Determination of the biaxial strain in the (001) plane required for a target mean nearest-neighbour distance in PtSn2 (fluorite)

Calculations at the PET-OMat-S level with UPET were used to find the biaxial strain in the (001) plane for which the mean nearest-neighbour distance of PtSn2 (fluorite) equals 2.825 Å to within 0.001 Å. Runs can be performed only at the settings -2.4, -1.6, -0.8 and 0 %, and no intermediate values are accessible.

The first calculation, performed at 0 %, yielded 2.835 Å. The value obtained so far was too high. Since stretching a crystal usually moves its atoms apart, the search moved to −1.6 %, which gave 2.826 Å. With this value, the target is reproduced within the tolerance, and the search was terminated.